Matching a target density within a set of crystals of space group I4/mmm that contain zinc

The question is which of 10 crystals of space group I4/mmm that contain zinc has a density of 4.49 g/cm³, within 0.10 g/cm³. The density is calculated for one candidate at a time with PET-OMat-S in UPET 0.3.1.

Here is the mean atomic mass of every candidate, which is already available.

| candidate | mean atomic mass (u) |
|---|---|
| Mg2ZnAs2 | 52.77 |
| Ca4ZnO5 | 30.57 |
| Zn3Cd | 77.14 |
| Mg2ZnN2 | 28.40 |
| Mg2ZnP2 | 35.19 |
| YZn4Al8 | 43.56 |
| TiZn2 | 59.54 |
| ZnCu2 | 64.16 |
| Sr2ZnN2 | 53.73 |
| LaMg2Zn2 | 63.66 |

Among crystals of space group I4/mmm that contain zinc, the earlier results show a trend: a higher mean atomic mass mostly comes with a higher density. This tells us where to look. The first candidate, Mg2ZnAs2, gives 3.71 g/cm³. This is too low. Going to a higher mean atomic mass leads to TiZn2, at 59.54 u, which gives 6.49 g/cm³. A straight line through the last two results puts the target at a mean atomic mass of about 54.67 u. Of the remaining candidates, Sr2ZnN2 is closest, at 53.73 u, and it gives 4.59 g/cm³. That is within tolerance, so this crystal is the answer to the search.